We ask what share of F replaced by Cl brings the mean nearest-neighbour distance of LiF (rock salt) to 2.18 Å, allowing a deviation of 0.03 Å. The answer is sought through calculations with r2SCAN in the unnamed code. It should be kept in mind that the available settings are restricted to 0, 25, 50, 75 and 100 %, and no calculation can be performed between or beyond them.

Starting at 100 %, one obtains 2.56 Å. The search began at an end of the available settings, where the result proved too high. With every remaining option on the opposite side, the natural next step was 75 %, and it produced 2.46 Å. A linear estimate from the last two results places the target at about 5 %, so the next run is made at 0 %, the closest setting available, and gives 2.00 Å. Drawing a straight line through the last two points, one expects the target near 29 %. The run at 25 %, the nearest setting to this, yields 2.19 Å. This meets the target 2.18 Å within the tolerance, which concludes the search after four runs.